Screening crystals of space group R32 for a specified minimum direct gap

Out of 12 crystals of space group R32, I looked for one with a minimum direct gap of 4.41 eV, within 0.10 eV. Each candidate was calculated in turn using LDA in GPAW. Before these calculations, the structures were relaxed using a different method, r2SCAN.

Below is a table of the candidates with their mean atomic mass, which is already known.

```
candidate	mean atomic mass (u)
BaAl2B2O7	27.1
SiO2	20.0
BaZrAl2O6	37.9
ScInO3	41.6
ScAlO3	24.0
SrAl2SnO6	35.6
SrZrAl2O6	32.9
Al2PbB2O7	32.9
ZrIn2PbO6	62.4
SrAl2B2O7	22.9
CaHfAl2O6	36.9
ZrAl2PbO6	44.8
```

Among crystals of space group R32, previous results show that the minimum direct gap is mostly smaller where the mean atomic mass is higher, so the choice was guided by the mean atomic mass.

The search started with SrAl2B2O7, giving a minimum direct gap of 4.56 eV.

Since the result is too high, I moved to ScAlO3, whose mean atomic mass is higher at 24.0 u, and this gives 4.35 eV.

This is within the tolerance, so this crystal is the one that was being looked for.